Here there are 14 films that contain copper, and the goal is the one whose work function comes to 4.190 eV, within 0.060 eV. Each candidate is calculated separately with WC, using SIESTA 5.4.2.

From earlier calculations we already know the mean nearest-neighbour distance of each candidate, which is listed here:

| candidate | crystal structure | film | mean nearest-neighbour distance (Å) |
|---|---|---|---|
| NiCu(110) | P4/mmm | 7.0 Å | 2.42 |
| CuAuSn2(10-10) | P-3m1 | 11.0 Å | 2.66 |
| CuO(101) | P4_2/mmc | 7.7 Å | 1.87 |
| Cu3Sn(100) | Pmmn | 4.3 Å | 2.57 |
| InCu2Au3Sn6(110) | – | 7 Å, Cu at the surface | 2.82 |
| Cu4Pt(001) | – | 13 Å, Cu at the surface | 2.50 |
| Mg3Cu2O5(001) | – | 10 Å, Cu at the surface | 2.11 |
| Cu3AgPt(001) | – | 13 Å, Ag at the surface | 2.56 |
| Cu2SnTe3(010) | Imm2 | 19.3 Å | 2.59 |
| Al4CuPt(100) | I422 | 9.1 Å | 2.51 |
| NiCu3Pt(001) | – | 13 Å, Ni at the surface | 2.46 |
| CuSn4(110) | Ccce | 11.1 Å | 2.68 |
| NiCu2(110) | Immm | 10.2 Å | 2.45 |
| Mg3ZnCu2O6(100) | – | 13 Å, Cu at the surface | 2.11 |

So, going by earlier results for films that contain copper, a larger mean nearest-neighbour distance mostly means a smaller work function, and that is how the candidate is chosen. The first calculation is for CuO(101), and the result is 5.633 eV. The result is too high, so a crystal with a larger mean nearest-neighbour distance comes next: Cu4Pt(001), with a mean nearest-neighbour distance of 2.50 Å. It gives 4.189 eV. That settles it: this crystal is the one we were looking for.